This section seeks the biaxial strain in the (11-20) plane at which Ga6SbAs5 (P3m1) attains a mean nearest-neighbour distance of 2.538 Å, to within 0.002 Å, using SevenNet-l3i5 as implemented in SevenNet 0.13.0. Calculations are available only at 0, +1.5, +3 and +4.5 %, so the answer can be given only in terms of these settings.

Starting at 0 %, the first run returns 2.507 Å. It is established that stretching a crystal usually moves its atoms apart. As the value found up to this point is too low, the search continued at +3 %, where the calculation gave 2.529 Å. A linear estimate based on the last two runs puts the target near +4.2 %. Since the closest setting available is +4.5 %, the run is made there, with a result of 2.539 Å. Since this agrees with the target of 2.538 Å within the tolerance, no further runs are needed.